We look for a bulk modulus of 79.49 GPa, within 7.00 GPa, among 12 crystals of three elements. Each candidate gets its own LDA calculation in SIESTA. Below are the candidates with their volume per atom, taken from earlier calculations.

| candidate | structure | volume per atom (Å³) |
|---|---|---|
| IrRuO4 | I4_1md | 10.155 |
| In2SeS | C2/m | 23.369 |
| TiWSi2 | P-6m2 | 14.336 |
| TiSnCl6 | Fm-3m | 32.286 |
| GaInAs2 | P-4m2 | 25.153 |
| AlGaSe3 | R-3 | 20.575 |
| SnPbO2 | P4mm | 17.901 |
| TiTeSe | P3m1 | 22.617 |
| NbPbO3 | cubic perovskite | 12.972 |
| TaNbTe8 | P422 | 28.107 |
| In3SbP2 | I-4m2 | 27.905 |
| ZnCdO2 | P-4m2 | 13.387 |

For crystals of three elements, volume per atom and bulk modulus mostly move in opposite directions in earlier results. A larger volume per atom thus points to a lower bulk modulus. This rule is limited to crystals of three elements. First comes NbPbO3. The calculated bulk modulus is 211.31 GPa. Since the result is too high, the next choice is In2SeS, with a larger volume per atom of 23.369 Å³. The calculation gives 42.87 GPa. The last two results, joined by a straight line, suggest a volume per atom of about 21.109 Å³. Next is AlGaSe3, whose volume per atom of 20.575 Å³ comes nearest. It gives 80.28 GPa. Its result meets the target of 79.49 GPa. This crystal is the answer.